## Screening crystals that contain aluminium by longitudinal speed of sound

Task: among 12 crystals that contain aluminium, find one with a longitudinal speed of sound of 4.8 km/s to within 0.2 km/s. Candidates are calculated one after another with PET-MAD-S 1.6 in UPET.

Earlier calculations give the mean nearest-neighbour distance for all candidates, collected in this table.

```json
[
  {"candidate": "Al2GaBN4 (I-42m)", "mean nearest-neighbour distance (Å)": 1.7238},
  {"candidate": "Zn2AlAgSe4 (I-42m)", "mean nearest-neighbour distance (Å)": 2.4419},
  {"candidate": "Al2PN (R3m)", "mean nearest-neighbour distance (Å)": 2.0229},
  {"candidate": "Hf3AlC (Cmcm)", "mean nearest-neighbour distance (Å)": 2.3912},
  {"candidate": "Al4GaInN6 (Cm)", "mean nearest-neighbour distance (Å)": 1.9090},
  {"candidate": "TiAl2Ag (P-6m2)", "mean nearest-neighbour distance (Å)": 2.7853},
  {"candidate": "LiAl2AgS4 (I-4)", "mean nearest-neighbour distance (Å)": 2.3231},
  {"candidate": "YAlIn2 (P4/mmm)", "mean nearest-neighbour distance (Å)": 3.1532},
  {"candidate": "HfTaAl4 (F-43m)", "mean nearest-neighbour distance (Å)": 2.7229},
  {"candidate": "Al3AsPN (Imm2)", "mean nearest-neighbour distance (Å)": 2.1866},
  {"candidate": "LaAl3Pd (I4mm)", "mean nearest-neighbour distance (Å)": 2.6339},
  {"candidate": "Al2In4AsP5 (Pmm2)", "mean nearest-neighbour distance (Å)": 2.4797}
]
```

The choice is guided by earlier results for crystals that contain aluminium, where a larger mean nearest-neighbour distance mostly came with a lower longitudinal speed of sound. The first run is Zn2AlAgSe4, giving 4.2 km/s. Below target. Next is LiAl2AgS4, with a smaller mean nearest-neighbour distance (2.3231 Å). Result: 5.3 km/s. From a straight line through the last two results, we'd want a mean nearest-neighbour distance near 2.3771 Å. Hf3AlC comes nearest (2.3912 Å) and gives 4.7 km/s. That matches 4.8 km/s within the tolerance, so this is our crystal.